Finding the thickness of a film with (100) faces that gives SiO2 (rutile) a target electron affinity

For SiO2 (rutile), the electron affinity should come to 4.28 eV, within 0.01 eV. Calculations with PBE in VASP determine the thickness of a film with (100) faces needed. Calculations are available only at the following settings: 4.2, 6.4, 8.5 and 10.6 Å.

A first calculation at 6.4 Å yields 4.17 eV.

The result falls short of the target. A second run at 4.2 Å, needed to find the direction, yields 4.28 eV. The search is complete, since the result now meets the target of 4.28 eV within the tolerance. It used two runs.